**Crystals that contain gallium selected by their band gap**

One by one, 8 crystals that contain gallium are calculated with RPBE in SIESTA, with the goal of finding a band gap of 1.169 eV within 0.040 eV. All calculations start from crystal structures that were first relaxed with PBE. The table below lists the mean atomic mass of each candidate, which is already known.

```
candidate,structure,mean atomic mass (u)
ScGaN2,R-3m,35.7
BaGa2B2,I4/mmm,59.7
Ga2B2PN3,Cm,29.3
YGa5,P6/mmm,72.9
Ga2BP3,Pm,40.5
GaCu6Pt,P4/mmm,80.8
GaCo,CsCl type,64.3
AlGa5In2N8,P3m1,44.8
```

Earlier results for crystals that contain gallium show that those with a higher mean atomic mass mostly have a smaller band gap. This trend guides the choice among the candidates.

Starting with AlGa5In2N8, we obtain a band gap of 0.683 eV. Being below the target, this result leads us to Ga2B2PN3, which has a lower mean atomic mass of 29.3 u. The calculation returns 1.184 eV. At 1.184 eV, Ga2B2PN3 satisfies the target, so the search stops here.